# Locating a crystal with a specified formation energy among crystals that contain tin

Of 13 crystals that contain tin, the aim was to identify one with a formation energy of −1.757 eV/atom, to within 0.070 eV/atom. The formation energy was obtained with PBEsol in VASP, candidate by candidate.

Earlier calculations had provided the mean nearest-neighbour distance for every candidate. These values are given in the following table.

```
candidate,mean nearest-neighbour distance (Å)
CdAg2SnS4 (I-42m),2.46
SiGe2Sn3 (P3m1),2.58
SiSnS3 (R3c),2.21
MgAg2SnSe4 (I-42m),2.58
InCo3SnS2 (R-3m),2.28
KGaSnO4 (P6_3),1.99
Ge4SnSe5 (I4/mmm),2.73
CsRbSnCl6 (F-43m),2.71
SrTiSi2Sn2 (Amm2),2.80
Cd4Sn2Te3Se3 (P3m1),2.75
Ni3Ag3Sn2 (P4mm),2.65
SnPb (Pmma),2.89
Si4Ge5Sn (Cm),2.41
```

Earlier results for crystals that contain tin showed that those with a larger mean nearest-neighbour distance mostly had a higher formation energy, and this guided the choice of candidates. For the first candidate, Ni3Ag3Sn2, the calculation gave a formation energy of −0.053 eV/atom. As the result lay above the target, KGaSnO4 was taken next for its smaller mean nearest-neighbour distance of 1.99 Å, and it gave −1.722 eV/atom. With this result the crystal being looked for had been found, after two runs.